### Search over strain along [111] under uniaxial stress for a target transverse strain of TiV2 (cubic Laves)

At which strain along [111] under uniaxial stress does the transverse strain of TiV2 (cubic Laves) come to 0.265 %, within 0.050 %? Runs with MEAM in LAMMPS were made to find out. No runs were possible between or beyond the listed settings, which were -1.5, -0.75, +0.75 and +1.5 %.

The run at -1.5 % came first and gave 0.479 %.

Because a crystal that is stretched in one direction usually shrinks across it and the value so far was too high, the setting -0.75 % was tried next. It gave 0.238 %.

With this the target was reached within the tolerance. The search took two runs in total.

The runs, interpolated, placed an exact 0.265 % near -0.834 %.